The aim is to find the shear strain between [010] and [001] at which the mean nearest-neighbour distance of TaNb2P3 (Fdd2) reaches 2.492 Å, within 0.001 Å. Calculations with MACE-MPA-0 in MACE are used to answer this. Runs can be carried out at 0, +1.5, +3 and +4.5 %, and at no other settings.

The first run, at 0 %, gives 2.510 Å. Because the opening run at the extreme end of the range already produced a value above the target, the search could move in one direction only. At +3 % the result was 2.492 Å. The result is close enough to the target value of 2.492 Å, so the search ends after two runs.